## Setting the pressure to obtain a target lattice parameter b for SiO2 (Cc)

The task is to find the pressure at which SiO2 (Cc) has a lattice parameter b of 8.59 Å, to within 0.04 Å, using calculations with r2SCAN in GPAW 26.7.0. Only 0, 3, 6 and 9 GPa are available as settings for the runs, and any answer must be chosen from among them.

The first calculation, at 6 GPa, yields 7.94 Å. Since the value is too low and pressure usually shortens the lattice parameters, there is no need to test settings on the other side. The next run, at 3 GPa, produces 8.17 Å. Fitting a straight line through the last two runs, we expect the target at about -2.5 GPa, so the next run is at 0 GPa, the nearest possible setting. It gives 8.58 Å. This meets the target of 8.59 Å within the tolerance, and the search is complete.